### Selecting among crystals of space group Fm-3m by shear modulus

The question is which of 10 crystals of space group Fm-3m has a shear modulus of 53 GPa, within 3 GPa. The shear modulus is calculated with PBE in the unnamed plane-wave code, for one candidate at a time.

The table below lists the formation energy of each candidate. These values come from earlier calculations.

\begin{tabular}{lr}
\hline
candidate & formation energy (eV/atom) \\
\hline
Lu2Sc6CN & -0.337 \\
AgAu7 & -0.024 \\
CaLaAl2O6 & -2.936 \\
Sr2MgBiO6 & -1.923 \\
CsLiTa2O6 & -2.430 \\
Sr2MgReO6 & -2.465 \\
Cs2TlMoF6 & -2.423 \\
Ba2ScSbO6 & -2.652 \\
TaAlPb2O6 & -2.186 \\
BaCaRu2O6 & -1.690 \\
\hline
\end{tabular}

For crystals of space group Fm-3m, a higher formation energy mostly goes with a lower shear modulus. The search uses this as a guide.

CsLiTa2O6 is the first candidate. Its shear modulus is 116 GPa.

The result is too high. The next candidate is Lu2Sc6CN, with a higher formation energy of -0.337 eV/atom. It gives 27 GPa.

This is too low. So the next candidate should have a lower formation energy. It is Sr2MgBiO6, with a formation energy of -1.923 eV/atom. It gives 52 GPa.

This crystal fits. Three runs were made in all.